We look for the share of Ti replaced by V that brings the lattice parameter c of TiB2 (P6/mmm) to 3.013 Å. A deviation of 0.010 Å is allowed. The method is PET-OMAD-S, in UPET. Runs are possible only at 0, 33.3, 66.7 and 100 %.

At 100 %, the first run gives 2.985 Å. Run one used an end setting and came out too low. That leaves settings on one side only. Next is 33.3 %, which gives 3.123 Å. The results at 33.3 % and 100 % bracket the target. The next run is at 66.7 %, which lies in between. It gives 3.056 Å. No available setting hits 3.013 Å. It lies between the results for 66.7 % and 100 %, and both are outside the tolerance. The best is 100 %, with 2.985 Å. A straight line between the two results gives about 87 %.